**Search over pressure for a target band gap of H4CSN2 (Pmc2_1)**

It is to be determined at which pressure the band gap of H4CSN2 (Pmc2_1) is 2.987 eV, with a tolerance of 0.020 eV. LDA calculations in CP2K 2026.2 are used for this. Relaxation of the crystal structures was carried out earlier with HSE06+D3. Runs are possible at 0, 1, 2 and 4 GPa and at no other settings.

A first run was made at 0 GPa, giving 3.293 eV. The first run was made at an end of the available range, and the value obtained was too high. Only settings on one side therefore remain, and 1 GPa is used next. A value of 3.187 eV is obtained. Drawing a straight line through the last two results gives about 2.9 GPa for the target. At 2 GPa, the nearest setting available, 3.096 eV was found. According to a straight line through the last two points, the target lies at about 3.2 GPa. A run at the nearest setting, 4 GPa, yielded 2.979 eV. This agrees with the target of 2.987 eV within the tolerance. The search is therefore completed, after four runs.